## Screening crystals that contain calcium by maximum zone-centre phonon frequency without LO shift

Goal: find which of 13 crystals that contain calcium has a maximum zone-centre phonon frequency without LO shift of 301 cm⁻¹, within 30 cm⁻¹. We calculate the maximum zone-centre phonon frequency without LO shift one candidate at a time with SevenNet-0 in SevenNet. From earlier calculations we already know the volume per atom for every candidate. Here they are:

| candidate | structure | volume per atom (Å³) |
|---|---|---|
| SrCaGe2O6 | P4/mmm | 11.194 |
| Ca2LaTaO6 | Pmm2 | 17.581 |
| Ca2PbH6 | P-3m1 | 13.359 |
| CaGeS2 | R-3m | 21.799 |
| CaZrIn3Sn3 | P4mm | 25.371 |
| Ca2ZrHfO6 | P4/mmm | 14.126 |
| CaZn2O3 | I4/mmm | 11.524 |
| KCaBi | P4/nmm | 41.975 |
| CaMgAsCl | Pmm2 | 25.239 |
| CaLi4CdSi2 | R-3m | 16.815 |
| Ca2NF | P-3m1 | 16.077 |
| BaCaSn2O6 | Amm2 | 14.091 |
| Ca2VNiO6 | P4/mmm | 11.107 |

Earlier work on crystals that contain calcium suggests a rule of thumb: where the volume per atom is larger, the maximum zone-centre phonon frequency without LO shift is mostly lower. We follow it here. We started with Ca2VNiO6. Its maximum zone-centre phonon frequency without LO shift comes out at 631 cm⁻¹. Too high, so we chose CaGeS2, with a larger volume per atom of 21.799 Å³. It gives 280 cm⁻¹. So this crystal is the one the search was after. Done after two runs.